The volume per atom of HfTiSi2Ge2 (F222) depends on the strain along [100] under uniaxial stress. Using PBEsol in VASP, we search for the setting that brings it to 15.321 Å³, within 0.010 Å³. Each run must use one of the following settings: -3, -2, -1 and 0 %.

We begin at 0 % and obtain 15.609 Å³. Because the current value is too high and stretching a crystal usually gives it more volume, the setting is moved accordingly. The run at -1 % gives 15.511 Å³.

According to a straight line through the last two points, the target lies at roughly -2.9 %. At -3 %, the nearest available setting, the value is 15.319 Å³. This result lies within the tolerance of the target, and the search ends here.